Identifying, among crystals of space group Pm, a crystal with a specified band gap

Among 11 crystals of space group Pm, a crystal is sought with a band gap of 2.695 eV, within a tolerance of 0.100 eV. The band gap of each candidate is calculated in turn with HSE06, using VASP 6.6.1. Relaxation of the crystal structures was carried out in advance with PBEsol. Each candidate is listed below with its mean atomic mass, which does not need to be calculated.

| candidate | mean atomic mass (u) |
|---|---|
| ZrHf2GeO8 | 54.1 |
| AlGa2InAs2P2 | 61.6 |
| AlGa3Sb4 | 90.4 |
| AlIn3N4 | 53.4 |
| Al4Ga2Sb3As3 | 69.8 |
| Cs2Ag4IBrCl4 | 87.2 |
| Y2Br3Cl3 | 65.5 |
| Cd4Te3Se | 113.9 |
| YBiH2O4 | 45.5 |
| Y2Ti4AgAuO12 | 43.3 |
| ZrTi3O8 | 30.2 |

For crystals of space group Pm, earlier results suggest that a higher mean atomic mass usually accompanies a smaller band gap, and the candidates are chosen with this in mind.

1. AlGa3Sb4 is calculated first and gives 0.892 eV.
2. The result lies below the target. A candidate with a lower mean atomic mass is therefore selected, namely AlGa2InAs2P2, at 61.6 u, and its calculation yields 1.755 eV.
3. The last two results, joined by a straight line, point to a mean atomic mass of about 30.2 u. This is best matched among the remaining candidates by ZrTi3O8 (30.2 u), for which the value is 4.506 eV.
4. On a linear estimate, the target should be met at a mean atomic mass near 50.9 u. AlIn3N4, with a mean atomic mass of 53.4 u, is the nearest of the remaining crystals and gives 1.449 eV.
5. A linear estimate from the last two results suggests a mean atomic mass of roughly 43.9 u. Among the candidates left, Y2Ti4AgAuO12 (43.3 u) is nearest, and its calculation yields 2.747 eV.

This crystal thus satisfies the criterion, and the search ends here.